The aim was to find the biaxial strain in the (001) plane at which the maximum atomic spin moment of Fe5SiB2 (I4/mcm) came to 1.83 μB, within 0.01 μB. The runs used LDA in SIESTA 5.4.2. The calculations started from structures that had already been relaxed with PBE. Only a fixed set of settings was available for the simulations: -2.4, -1.6, -0.8 and 0 %.

The search began at 0 %, which gave 1.92 μB. Since the first run, at one end of the settings, had landed too high, the remaining candidates all lay on one side of it. The calculation at -1.6 % followed and returned 1.84 μB. That settled it. The result lay within the tolerance, and two runs had been enough.